# Tuning the density of AlNi (CsCl type) by pressure

The question is at which pressure the density of AlNi (CsCl type) comes to 6.22 g/cm³ to within 0.02 g/cm³. It is answered by calculations with r2SCAN in the unnamed plane-wave code. No setting other than 0, 1.5, 3 and 6 GPa can be used in the runs.

The first run is made at 0 GPa and gives 6.06 g/cm³. The current result is too low. It is known that pressure raises the density, so the search moves to 3 GPa, where the value is 6.16 g/cm³. A straight line through the last two runs reaches the target at about 4.8 GPa. The nearest available setting is 6 GPa, which gives 6.26 g/cm³. The search ends without a match. Settings 3 GPa and 6 GPa are adjacent, and their results bracket the target of 6.22 g/cm³, yet both fall outside the tolerance. The closest is 6 GPa, giving 6.26 g/cm³. Linear interpolation between them places the target at about 4.8 GPa.